# Searching among crystals that contain calcium for a given Young's modulus

Task: among 12 crystals that contain calcium, find one with a Young's modulus of 253.51 GPa ± 9.00 GPa. Each candidate is calculated separately with MACE-MPA-0 in MACE 0.3.16. The candidates and their formation energies, as obtained in earlier calculations:

| candidate | structure | formation energy (eV/atom) |
|---|---|---|
| CaTaB4C4 | P4/m | -0.068 |
| Ca2SiGeO6 | Fm-3m | -2.633 |
| Ca4SeCI2 | C2/m | -1.165 |
| CaZnO2 | Cmmm | -2.224 |
| CaNbNO2 | P4mm | -2.262 |
| CaTiO3 | cubic perovskite | -3.231 |
| CaLu2S4 | spinel | -2.069 |
| BaCaNb2O6 | P4mm | -2.868 |
| CaTi2SnO6 | Fm-3m | -2.791 |
| CaCdHg6S8 | P-42m | -0.411 |
| SrCaCu2O4 | P4/mmm | -1.883 |
| Ca4Te3Se | Pm-3m | -1.744 |

Guide for the choice: in earlier results for crystals that contain calcium, the Young's modulus was mostly lower where the formation energy was higher. The first candidate is CaNbNO2, with a Young's modulus of 119.59 GPa. Below the target. Next is CaTiO3, whose formation energy is lower at -3.231 eV/atom, with a result of 255.66 GPa. This is the crystal that was looked for. Total: two runs.